Among 14 crystals that contain molybdenum, which one reaches a formation energy of -0.414 eV/atom, within 0.050 eV/atom? Candidates are calculated one by one with r2SCAN in VASP.

The table lists the known mean atomic mass for each candidate.

| candidate | structure | mean atomic mass (u) |
|---|---|---|
| TiTaNbMo3 | Cmm2 | 101.60 |
| W6Mo | C2/m | 171.28 |
| WMoS6 | P4mm | 59.02 |
| TiMo2 | cubic Laves | 79.92 |
| NbW4Mo2 | Cm | 145.74 |
| MoTeO6 | P4mm | 39.94 |
| Co3IrMo4 | Pmm2 | 94.10 |
| WMo3N4 | P-6m2 | 65.96 |
| Pt2Mo | Immm | 162.04 |
| TiMoCN | R3m | 42.46 |
| TiMoSe4 | Imma | 76.62 |
| Ag3Ir3W4Mo2 | Pm | 152.29 |
| ZrMoS4 | Cmmm | 52.57 |
| WMo | P3m1 | 139.90 |

To pick the next candidate, it helps that earlier results for crystals that contain molybdenum show the formation energy mostly rising with the mean atomic mass: a higher mean atomic mass tends to mean a higher formation energy.

A first run on WMo yields 0.436 eV/atom. That is too high, so a crystal with a lower mean atomic mass comes next: WMo3N4, whose mean atomic mass is 65.96 u. It gives -0.384 eV/atom. WMo3N4 meets the target with -0.384 eV/atom, after two runs.